For MoSeS (R3m), the lattice parameter a should reach 3.2518 Å, give or take 0.0020 Å. The setting varied is the share of Se replaced by Sb, and each run uses PBE+D3(BJ) in VASP 6.6.1. Runs are available only at the following settings: 0, 8.33, 14.29 and 25 %.

The search starts at 0 %, which gives 3.2168 Å. A first run at the edge of the range gave too low a value. There is nothing further out to try, so the search moves inward to 8.33 %, which yields 3.2332 Å. Drawing a straight line through the last two results puts the target near 17.8 %. The closest setting on offer is 14.29 %, and it gives 3.2407 Å. A linear estimate based on the last two runs suggests 23.1 %. Since 25 % is the nearest setting available, that is where the next run goes. It gives 3.2507 Å. That is within the tolerance of the target, so the search ends after four runs in total.